For Al4CuRu (I422), we look for the strain along [110] under uniaxial stress at which the volume per atom equals 15.544 Å³ within 0.005 Å³. Each run uses PBE in GPAW 26.7.0. The setting must come from the list -0.5, 0, +0.5 and +1 %, as these are the only values at which a run is possible.

We begin at 0 % and obtain 15.510 Å³. So far the value is too low. Given that stretching a crystal usually gives it more volume, the search turns to +1 %, where the calculation yields 15.578 Å³. A linear estimate from the last two runs places the target near +0.50 %. We run at +0.5 %, the closest available setting, and obtain 15.543 Å³. That meets the target: at +0.5 % the value is 15.543 Å³, after three runs.

All runs from the preceding discussion appear in the table below in the order of their execution.

```json
[
  {"strain (%)": 0, "volume per atom (Å³)": 15.510},
  {"strain (%)": 1, "volume per atom (Å³)": 15.578},
  {"strain (%)": 0.5, "volume per atom (Å³)": 15.543}
]
```